With HSE06 in the unnamed plane-wave code, 11 crystals that contain lanthanum are calculated one at a time until a minimum direct gap within 0.1 eV of 5.6 eV is found. Geometries were taken from a prior relaxation with r2SCAN. The candidates with their known mean atomic mass are as follows.

```
candidate	structure	mean atomic mass (u)
LaN	wurtzite	76.46
LaTa3O9	Pnma	63.52
LaGa2BiO6	I-42m	58.33
LaVO4	I4_1/amd	42.31
La2MgSiO6	R-3	42.62
LaGaO3	R-3c	51.33
La2Ti2O7	Cmc2_1	44.14
LaNbO4	C2/m	49.30
La3NbO7	Pnma	56.51
LaLuSc2O6	I-42m	49.98
LaScO3	P-6m2	46.37
```

The choice is guided by earlier results for crystals that contain lanthanum: in most of them, a higher mean atomic mass is accompanied by a smaller minimum direct gap.

Candidate 1: LaLuSc2O6. Result: 4.9 eV. Since the value lies below the target, La2MgSiO6 is chosen for its lower mean atomic mass of 42.62 u. Its result is 5.6 eV. That identifies the crystal in question, and the search stops here.